### Search over biaxial strain in the (0001) plane for a target band gap of BaSr2Ti3O9 (P-3m1)

The band gap of BaSr2Ti3O9 (P-3m1) was to be brought to 2.13 eV, within 0.01 eV, by choice of the biaxial strain in the (0001) plane. The runs used r2SCAN in VASP 6.6.1. No runs were possible between or beyond the listed settings, which were -0.5, 0, +0.5 and +1 %.

The run at 0 % came first and gave 2.23 eV.

The result exceeded the target, but a single run gave no direction. A second run at +1 % gave 2.14 eV. The result fell within the tolerance, and no further runs were needed.